We searched 10 crystals that contain boron for a mean nearest-neighbour distance of 2.006 Å (within 0.020 Å). The mean nearest-neighbour distance of each candidate was computed in turn with PW91 in Quantum ESPRESSO 7.5. For guidance we list the known mean atomic mass of each candidate:

```
candidate    structure  mean atomic mass (u)
BAs           wurtzite                  42.9
InBN2             P3m1                  38.4
TaB2            P6/mmm                  67.5
InBN2             R-3m                  38.4
BAs        zinc blende                  42.9
AlB3N4           P-43m                  14.4
BAs          NiAs type                  42.9
BN         zinc blende                  12.4
AlBN2            P-4m2                  16.5
Al3BN4           P-43m                  18.5
```

In earlier results for crystals that contain boron, candidates with a higher mean atomic mass mostly also had a larger mean nearest-neighbour distance, so we let the mean atomic mass steer the search.

The search starts with AlBN2, which gives 1.703 Å.

Being below the target, this calls for a candidate with a higher mean atomic mass. InBN2 (P3m1), at 38.4 u, gives 1.712 Å.

Since the value is too low, the next candidate should have a higher mean atomic mass. We chose TaB2, with 67.5 u, and found 2.006 Å.

That result lies within the tolerance, which makes this crystal the one sought. The search took three runs in total.